The task here is to find the pressure at which AlGaSbAs (R3m) has a minimum direct gap of 1.45 eV, allowing 0.01 eV either way. The calculations use PBE0@PBE in GPAW. All structures come from an earlier relaxation with PBE. I can only run the calculation at the following settings: 0, 1, 2 and 3 GPa.

My first run is at 3 GPa. The result is 1.70 eV. Since I began at an extreme setting and the value was too high, every remaining candidate lies on one side of it. I therefore move to 2 GPa and obtain 1.63 eV.

Fitting a straight line through the two latest runs, I estimate -0.6 GPa. At 0 GPa, the closest setting available, the value is 1.45 eV. The result is close enough to the target, so I end the search after three runs.